## Search over pressure for a chosen density of YGa2 (P6/mmm)

I want to know at which pressure the density of YGa2 (P6/mmm) reaches 6.339 g/cm³, within 0.020 g/cm³. I answer this with PET-OMat-S calculations in UPET. The available runs cover 0, 1, 2 and 4 GPa and nothing in between.

At 0 GPa the result is 5.980 g/cm³. With the value too low, I used what is known from physics: pressure raises the density. That pointed me to 1 GPa, and the run gave 6.068 g/cm³. A straight line through the last two runs reaches the target at about 4.1 GPa. The nearest setting available is 4 GPa, which gives 6.347 g/cm³. That is within the tolerance, so I ended the search here after three runs.